The biaxial strain in the (001) plane is varied until the density of ZrHf2Nb2N5 (Immm) equals 10.26 g/cm³ to within 0.01 g/cm³. Each run is a calculation with PET-OMAD-S in UPET. Calculations are available only at the following settings: 0, +0.75, +1.5 and +2.25 %.

A first calculation is carried out at 0 %. It gives 10.53 g/cm³.

At this stage the result is too high. It is known that stretching a crystal usually lowers its density. The search therefore moves to +0.75 %, where the calculated value is 10.43 g/cm³.

From the last two points, a linear estimate puts the target at roughly +2.03 %. Using +2.25 %, the nearest available setting, the calculation gives 10.26 g/cm³.

This value agrees with the target of 10.26 g/cm³ within the tolerance, so no further run is required.